# Search over biaxial strain in the (001) plane for a specified volume per atom of ZrTa3Si2 (Pmc2_1)

This memo sets out a search for the biaxial strain in the (001) plane giving ZrTa3Si2 (Pmc2_1) a volume per atom of 16.645 Å³ within 0.050 Å³, using PBE calculations in VASP. The settings that can be calculated are -1.5, 0, +1.5 and +3 %. Values in between cannot be run.

We began at +1.5 %, which gives 17.253 Å³.

With the current result too high, the search moves to -1.5 %, because stretching a crystal usually gives it more volume. The new value is 16.642 Å³. The result is within tolerance of the target of 16.645 Å³, and the search closes here.